At what biaxial strain in its plane does the electron affinity of WMoTe4 (single layer) reach 3.62 eV, within 0.02 eV? Calculations with PBE in the unnamed plane-wave code answer this. Only -1.6, -0.8, 0, +0.8 and +1.6 % are open to calculation.

A first calculation at 0 % gives 3.71 eV. This is too high. With a single run the direction is unknown, so we test +0.8 % and get 3.82 eV.

Assuming a straight line through the last two runs, the target falls at about -0.65 %. The nearest setting, -0.8 %, gives 3.62 eV. Close enough to the target of 3.62 eV. The search ends after three runs.